Tuning the volume per atom of WO3 (P4/nmm) by strain along [001] under uniaxial stress

I want to know at what strain along [001] under uniaxial stress the volume per atom of WO3 (P4/nmm) comes to 14.453 Å³, within 0.010 Å³, and I determine this from PW91 calculations run in SIESTA. Only the following settings can be run: 0, +0.75, +1.5 and +2.25 %.

At +0.75 % the result is 14.384 Å³. The value so far is too low. Since stretching a crystal usually gives it more volume, I moved to +2.25 %, which gave 14.528 Å³. A straight line through the last two runs reaches the target at about +1.47 %. The nearest available setting is +1.5 %, which gives 14.459 Å³. This value is acceptable, and I stopped the search.